Volume per atom of Ta2W2MoN5 (C2) as a function of pressure

The pressure at which the volume per atom of Ta2W2MoN5 (C2) comes to 10.07 Å³, within 0.01 Å³, is sought. Calculations were performed with PBEsol in VASP. No settings other than 0, 2, 4, 6 and 8 GPa were considered in the calculations.

The first run, at 0 GPa, gives 10.28 Å³.

The next run used 2 GPa, which gave 10.23 Å³. This setting was chosen on the side indicated by physics, since pressure lowers the volume per atom and the preceding value was too high.

A straight line through the last two runs reaches the target at about 8.4 GPa. The nearest available setting is 8 GPa, which gives 10.07 Å³.

This value lies within the tolerance, so the search was concluded after three runs.